Question: which biaxial strain in the (001) plane gives BaSrZrTiO6 (Pmm2) a band gap of 2.04 eV, within 0.02 eV? It is answered by runs with PBEsol in the unnamed plane-wave code. At settings other than 0, +1.5, +3 and +4.5 %, no runs are possible.

Run one is made at 0 % and gives 2.44 eV. At the outermost setting the value was already too high. The remaining settings therefore all lie on one side, and +3 % comes next, giving 2.27 eV. Further in the same direction, at +4.5 %, the result is 2.03 eV. This is within the tolerance, so the search ends here.